The target is a density of 10.28 g/cm³ for ZrCoBi (half-Heusler), with a tolerance of 0.01 g/cm³. The strain along [110] under uniaxial stress is varied between runs, each calculated with PET-OMAD-S in UPET. At settings other than -1.5, -0.75, 0, +0.75 and +1.5 %, no runs could be done.

The calculation at 0 % serves as a starting point and gives 10.32 g/cm³. It is known that stretching a crystal usually lowers its density. With the current value too high, the search therefore moves to +1.5 %, where the result is 10.25 g/cm³. A straight line through the last two runs reaches the target at about +0.86 %. The nearest available setting is +0.75 %, which gives 10.28 g/cm³. This lies within the tolerance, and the search ends after three runs.

Each of the runs discussed above appears in the table below, in order of execution.

| strain (%) | density (g/cm³) |
|---|---|
| 0 | 10.32 |
| 1.5 | 10.25 |
| 0.75 | 10.28 |